## The share of Al replaced by Ga required for a chosen maximum zone-centre vibration frequency in Al3InSb4 (P-43m)

We wish to determine the share of Al replaced by Ga for which Al3InSb4 (P-43m) has a maximum zone-centre vibration frequency of 204.60 cm⁻¹, allowing a tolerance of 6.00 cm⁻¹. Each trial is a calculation with PBEsol, carried out in VASP. The search is restricted to the settings at which runs can be performed, namely 0, 33.3, 66.7 and 100 %.

Starting at 66.7 %, we obtain 307.66 cm⁻¹. The value exceeds the target, but one run does not tell us which way to proceed. We therefore try 33.3 %, which gives 315.34 cm⁻¹.

The value has moved the wrong way, so the next setting, 100 %, lies on the other side. It gives 207.04 cm⁻¹. This agrees with the target within the tolerance, and the search concludes.